For GaAlP2 (P-4m2), the share of P replaced by N is varied until the volume per atom is within 0.50 Å³ of 17.83 Å³. The runs use PET-OMat-S in UPET 0.3.1. The available settings are limited to 0, 25, 50, 75 and 100 %.

The search begins at 50 %, which gives 15.31 Å³. Since the result is too low and the direction of change is unknown from one point, a run at 100 % is added. It yields 11.19 Å³.

The linear estimate from the last two runs is about 19 %. The closest setting that can be run is 25 %, and it gives 17.92 Å³. With this result the target of 17.83 Å³ is met within the tolerance, after three runs in total.

The table below lists all runs described above in the order they were performed.

| share replaced (%) | volume per atom (Å³) |
|---|---|
| 50 | 15.31 |
| 100 | 11.19 |
| 25 | 17.92 |